Finding the pressure that gives Ca5Se4O (I4/mmm) a chosen band gap

This section follows a search for the pressure at which the band gap of Ca5Se4O (I4/mmm) equals 1.683 eV within 0.010 eV, using optB88-vdW in SIESTA. It is worth keeping in mind that the runs are limited to a fixed set of settings, namely 0, 2, 4 and 8 GPa.

We start at 0 GPa and obtain 1.920 eV.

Since the first run, made at the end of the range, gave a value that was too high, every setting that could lower it lies on the same side. We take 2 GPa next and find 1.871 eV.

The linear estimate from the last two runs is about 9.7 GPa. The nearest available setting is 8 GPa, and there the value is 1.688 eV.

Since this lies within the tolerance, no further runs are needed. In total the search took three runs.